## A search through crystals with the cubic perovskite structure that contain oxygen for a given maximum zone-centre phonon frequency without LO shift

There are 9 crystals with the cubic perovskite structure that contain oxygen to choose from. We look for one with a maximum zone-centre phonon frequency without LO shift of 832.1 cm⁻¹, within 10.0 cm⁻¹. The maximum zone-centre phonon frequency without LO shift is calculated with PBE in the unnamed plane-wave code, one candidate at a time. Earlier calculations give the bulk modulus of every candidate. These values are listed below.

| candidate | bulk modulus (GPa) |
|---|---|
| TiInO3 | 173 |
| YFeO3 | 181 |
| BaTiO3 | 163 |
| ScAlO3 | 201 |
| LaAlO3 | 192 |
| SrNbO3 | 174 |
| SnPbO3 | 146 |
| YAlO3 | 200 |
| HfPbO3 | 162 |

Earlier results for crystals with the cubic perovskite structure that contain oxygen show a trend. Those with a higher bulk modulus mostly have a higher maximum zone-centre phonon frequency without LO shift. We use this to choose the next candidate.

The first calculation is for HfPbO3. It gives 538.1 cm⁻¹. We are below the target. Next is ScAlO3, with a higher bulk modulus of 201 GPa. Its result is 836.6 cm⁻¹. The value agrees with 832.1 cm⁻¹ within the tolerance. So this crystal is the one we wanted.